# Which of the crystals of four elements has the wanted mean nearest-neighbour distance

Which of these 11 crystals of four elements reaches a mean nearest-neighbour distance of 2.129 Å, to within 0.030 Å? Candidates were calculated one by one, PBEsol in VASP 6.6.1. The mean atomic mass of each candidate is already known:

```json
[
  {"candidate": "ScNbSn2O6 (P4/mmm)", "mean atomic mass (u)": 47.13},
  {"candidate": "SrSc2HfO6 (P4/mmm)", "mean atomic mass (u)": 45.20},
  {"candidate": "BaCaCu4O4 (I-4m2)", "mean atomic mass (u)": 49.56},
  {"candidate": "Y2AlInN4 (Pmm2)", "mean atomic mass (u)": 46.96},
  {"candidate": "Hf2CuAuSi4 (P-4m2)", "mean atomic mass (u)": 91.23},
  {"candidate": "CoNiAu2Sn4 (C2/m)", "mean atomic mass (u)": 123.30},
  {"candidate": "Hg2SnPb2S5 (R3m)", "mean atomic mass (u)": 109.46},
  {"candidate": "MgZn2Cd3Te6 (P3m1)", "mean atomic mass (u)": 104.82},
  {"candidate": "AlCuPtRh (F-43m)", "mean atomic mass (u)": 97.13},
  {"candidate": "Al2In2SbAs3 (C2)", "mean atomic mass (u)": 78.77},
  {"candidate": "AlGaCu2O4 (Pnnm)", "mean atomic mass (u)": 35.97}
]
```

The choice is guided by earlier results for crystals of four elements, where a higher mean atomic mass mostly came with a larger mean nearest-neighbour distance.

The calculated mean nearest-neighbour distance of Y2AlInN4, the first candidate, is 2.239 Å. That is above target. Next is AlGaCu2O4, with a lower mean atomic mass of 35.97 u. Result: 1.874 Å. Fitting a line through the last two results gives a mean atomic mass of roughly 43.65 u. Of the remaining crystals, SrSc2HfO6 comes closest with 45.20 u, and gives 2.120 Å. That is close enough to 2.129 Å to be within the tolerance, so this crystal is the one sought.